Here we search 11 sheets that contain gallium for a minimum direct gap of 1.8 eV, to within 0.1 eV. Each candidate is calculated in turn with r2SCAN+rVV10, using the unnamed plane-wave code.

For every candidate, earlier calculations provide the mean nearest-neighbour distance, listed below.

| candidate | form | mean nearest-neighbour distance (Å) |
|---|---|---|
| GaIn5S6 | single layer | 2.4673 |
| GaIn3Se3S | single layer | 2.5206 |
| GaIn5Te6 | single layer | 2.7522 |
| Ga2Bi2Te2SeS3 | single layer | 2.6127 |
| Li3Ga2InS6 | single layer | 2.3472 |
| Li3ScGa2S6 | single layer | 2.3404 |
| AlGa2N3 | single layer | 1.8043 |
| Li3AlGa2S6 | single layer | 2.3202 |
| GaIn5Se6 | single layer | 2.5909 |
| GaInSe2 | 4 layers | 2.5140 |
| Ga3SeS2 | single layer | 2.3516 |

Previous results for sheets that contain gallium point to a simple pattern. Where the mean nearest-neighbour distance is larger, the minimum direct gap is mostly smaller, and the search follows that.

Candidate one is Li3Ga2InS6, and it gives 2.9 eV.

That is too high, so a crystal with a larger mean nearest-neighbour distance is next: GaIn5Te6, whose mean nearest-neighbour distance is 2.7522 Å. It gives 1.9 eV.

The candidate GaIn5Te6 meets the target with 1.9 eV, after two runs.